### Sifting through crystals that contain nitrogen for a given Fermi velocity

Among 13 crystals that contain nitrogen, the aim is one with a Fermi velocity of 4.76 ×10⁵ m/s, give or take 0.20 ×10⁵ m/s. The Fermi velocity is calculated with PBE in GPAW for one candidate after another. The table below lists the mean nearest-neighbour distance of each candidate, taken from earlier calculations.

```
candidate	mean nearest-neighbour distance (Å)
Hf2PN (R-3m)	2.39
NbVCN (P-6m2)	2.05
NbMoN2 (P-3m1)	2.20
HfRuN2 (P-3m1)	2.22
CrN (WC type)	2.02
AlWN2 (P3m1)	1.91
VMoN2 (P-3m1)	2.11
AlInSbN (P3m1)	2.18
Zr2SN (P4/mmm)	2.46
HfWCN (R3m)	2.21
HfVN2 (P-3m1)	2.18
Zr2TeN (P4/mmm)	2.69
TaNbN2 (P3m1)	1.98
```

A useful pattern holds for crystals that contain nitrogen in earlier results: a larger mean nearest-neighbour distance mostly comes with a higher Fermi velocity.

The search starts with Zr2TeN, which gives 5.75 ×10⁵ m/s. Above the target, then. Next in line is Zr2SN, chosen for its smaller mean nearest-neighbour distance of 2.46 Å, and it gives 7.81 ×10⁵ m/s. That result for Zr2SN does not fit the rule of thumb, showing that more than mean nearest-neighbour distance is at play. More candidates remain to be tried. Since the value is above the target, NbVCN follows, its mean nearest-neighbour distance of 2.05 Å being smaller. It returns 4.54 ×10⁵ m/s. A linear estimate aims at a mean nearest-neighbour distance of about 2.08 Å, and VMoN2, at 2.11 Å, is the nearest candidate remaining. It gives 4.74 ×10⁵ m/s. This is the crystal the search was looking for, found after four runs.